Finding a crystal with a given minimum direct gap among crystals that contain selenium

The target is a minimum direct gap of 3.271 eV, with a tolerance of 0.100 eV. There are 12 crystals that contain selenium to choose from. We calculate them one at a time, with LDA (VWN) in FLEUR. The structures used here were not relaxed with the same method. They were relaxed beforehand with PBE.

Before starting, look at the mean atomic mass. The table gives it for all candidates.

| candidate | structure | mean atomic mass (u) |
|---|---|---|
| ZnCdSeS | Pmm2 | 72.21 |
| Sr3SiSe | P3m1 | 73.98 |
| BeSe | P4_2/mnm | 43.99 |
| Cs2Se | P6_3/mmc | 114.93 |
| Cd2SeS | P3m1 | 83.96 |
| Cd2SeS | Pmn2_1 | 83.96 |
| SrMgTeSe | R3m | 79.62 |
| PbSe | rock salt | 143.09 |
| ZnCdSe2 | P-4m2 | 83.93 |
| BeSe | zinc blende | 43.99 |
| Pb6SeS5 | C2/m | 123.54 |
| MgCdSe2 | R3m | 73.66 |

We can use earlier results for crystals that contain selenium. In these, a higher mean atomic mass usually comes with a smaller minimum direct gap. So the mean atomic mass helps us choose. First we calculate ZnCdSe2. The result is 0.430 eV. The value lies below the target. The next candidate should have a lower mean atomic mass. BeSe (P4_2/mnm) has 43.99 u, and it gives 3.334 eV. This crystal fits. The search is over.